For 10 crystals that contain bismuth, the question is which one has a transverse speed of sound of 1.7 km/s, give or take 0.1 km/s. The transverse speed of sound of each candidate is calculated in turn with MACE-MPA-0 in MACE 0.3.16.

Each candidate's mean nearest-neighbour distance comes from earlier calculations and is shown in the following table.

```
candidate            mean nearest-neighbour distance (Å)
K4AgAuBi2 (C2/m)                                  3.2272
Ca3BiAs2P (P-6m2)                                 2.7984
ScAlBi2O6 (C2/m)                                  2.0072
CaBi2O6 (P4_2/mnm)                                2.1768
RbLi6BiO6 (R-3m)                                  2.0912
BiSb3Te4Se2 (Cm)                                  2.9161
GaAu2BiO4 (P-3m1)                                 2.1039
BaLiBi (P-6m2)                                    3.1524
TiAlBi2O6 (R3)                                    2.0328
Al3Ga4BiAs6 (I-4m2)                               2.5037
```

For crystals that contain bismuth, earlier results suggest that the transverse speed of sound is mostly lower where the mean nearest-neighbour distance is larger. Candidates are chosen with this in mind.

The first candidate is BaLiBi, and its transverse speed of sound comes out as 1.5 km/s. With the result too low, BiSb3Te4Se2 follows, having a smaller mean nearest-neighbour distance of 2.9161 Å. It gives 1.3 km/s. Contrary to the rule of thumb, BiSb3Te4Se2 took the value further from the target. Clearly mean nearest-neighbour distance does not decide everything, and the search continues. Since the value is below the target, a candidate with a smaller mean nearest-neighbour distance is chosen: Ca3BiAs2P, at 2.7984 Å. Its result is 1.8 km/s. This is the crystal that was looked for, so the search ends here.